Using GPAW with PBEsol, we looked for the biaxial strain in the (0001) plane at which LaYCl6 (P-6) attains an effective electron mass of 2.405 mₑ, accepting results within 0.010 mₑ. Runs are available at 0, +1, +2 and +3 % and at no other settings.

The first run, at 0 %, gives 2.514 mₑ. Because the first run was already at a limit of the range and came out too high, the remaining choices all fall on one side. +1 % was next in line and produced 2.404 mₑ. The result falls within the tolerance, so this setting is the one we keep. An interpolation between the runs places a value of exactly 2.405 mₑ at roughly +0.99 %.